**The in-plane stress of TiS2 (CdI2 type) as a function of biaxial strain in the (0001) plane**

At which biaxial strain in the (0001) plane does the in-plane stress of TiS2 (CdI2 type) reach 4.30 GPa, within 0.50 GPa? I answer this question with calculations using LDA in CP2K 2026.2. The available data are limited to the settings -2.4, -1.2, +1.2 and +2.4 %.

I started the search at +1.2 %, where the value comes out as 2.24 GPa. The search has so far produced a value that is too low. As more stretching needs more tensile stress, the setting to try next is +2.4 %. Its result is 4.29 GPa. This lies within the tolerance of the target, so I end the search here, after two runs.